### Matching a target effective hole mass within crystals of space group Cm

We are looking for a crystal among 15 crystals of space group Cm with an effective hole mass of 0.5 mₑ, give or take 0.1 mₑ. Each candidate is calculated in turn with PBE in CP2K 2026.2. These calculations start from structures that had already been relaxed with PBEsol. We start from the band gap of the candidates, which earlier calculations have already provided.

```
candidate,band gap (eV)
Al5As3P2,1.521
Ca5CdO6,2.456
Al5In3Sb2As2P4,0.583
Y2HfTiO7,4.273
Si4Ge5Sn,0.347
Sc6AlInN8,0.516
Zn5CdSe3S3,1.457
Y3AlGa2In2N8,1.341
Si13Ge,0.609
AlGa7As5P3,0.942
Al2InAs3,1.096
Sc3AlO6,3.721
AlIn5As2P4,0.664
HfTi2Pb3O9,2.060
Cs3Bi7Se12,0.596
```

To choose among the candidates, we lean on earlier results for crystals of space group Cm. In those, a larger band gap mostly came with a larger effective hole mass.

Starting with Al2InAs3, we get 0.2 mₑ. Since that falls short, we go for a larger band gap. Al5As3P2, with a band gap of 1.521 eV, gives 0.3 mₑ. A straight line through the last two results puts the target at a band gap of about 2.371 eV. Of the candidates left, Ca5CdO6 comes nearest (2.456 eV), and it gives 2.1 mₑ. Too high, so the next candidate should have a smaller band gap. We take HfTi2Pb3O9 (2.060 eV) and get 0.5 mₑ. This is close enough to the target of 0.5 mₑ, so the search ends with this crystal after four runs.